This search goes through 10 crystals that contain oxygen to find one with a net spin moment per atom of 2.00 μB, within 0.07 μB. The net spin moment per atom is calculated with PBEsol in FLEUR MaX-R8.1, one candidate at a time. These calculations start from structures that had already been relaxed with LDA.

From earlier calculations we already know the density of states near the Fermi level of each candidate. The table lists them.

```
candidate,structure,DOS within 0.2 eV of the Fermi level (states/eV per atom)
FeO,zinc blende,0.960
FeHO2,Cmcm,0.607
FeO,rock salt,0.700
HfTiVO6,P3m1,0.306
Mn2FeAuO4,Pmmm,0.768
Ba2GaFeO4F2,I4/mmm,0.387
VCrO4,Cmmm,0.345
VFeO4,Cmmm,0.671
TiMn2AuO4,Pmmm,0.213
VMnO4,Cmmm,0.482
```

For crystals that contain oxygen, earlier results show a common pattern: when the density of states near the Fermi level is higher, the net spin moment per atom is mostly larger as well. Let's use that to pick candidates.

We begin with VCrO4. Its calculated net spin moment per atom is 0.49 μB. Because the result is too low, we choose FeO (zinc blende), whose density of states near the Fermi level of 0.960 states/eV per atom is higher. Its result is 1.97 μB. That value is close enough to the target of 2.00 μB, and this crystal is the one the search was after. It took two runs.